**Crystals of space group Imm2 that contain oxygen: picking a crystal with the desired density**

Among 16 crystals of space group Imm2 that contain oxygen, I looked for one with a density of 4.791 g/cm³ to within 0.100 g/cm³, running PET-OMAD-S in UPET 0.3.1 on one candidate after the other. Every candidate has a known mean atomic mass, shown in the following table.

| candidate | mean atomic mass (u) |
|---|---|
| Mg2Zn3O5 | 32 |
| ZnSiO3 | 28 |
| ZrSnPb2O6 | 72 |
| BaCaGa4O8 | 42 |
| Mg2CdWO6 | 44 |
| MgZn2O3 | 34 |
| KYCuO3 | 40 |
| K2TaNbO6 | 45 |
| SrCaTa2O6 | 59 |
| ZrTiSnPbO6 | 56 |
| HfSi2SnO8 | 40 |
| KYNiO3 | 39 |
| Al2W2SO7 | 47 |
| Zn3SO2 | 43 |
| KYPdO3 | 47 |
| CaHfAl2O6 | 37 |

Earlier results for crystals of space group Imm2 that contain oxygen show that those with a higher mean atomic mass mostly have a higher density. That guides the choice of the next candidate. The first candidate is KYNiO3, with a density of 5.122 g/cm³. That is too high, so the next pick has a lower mean atomic mass: MgZn2O3, with 34 u. It gives 4.747 g/cm³. That matches the target within the tolerance, so the search stops with this crystal.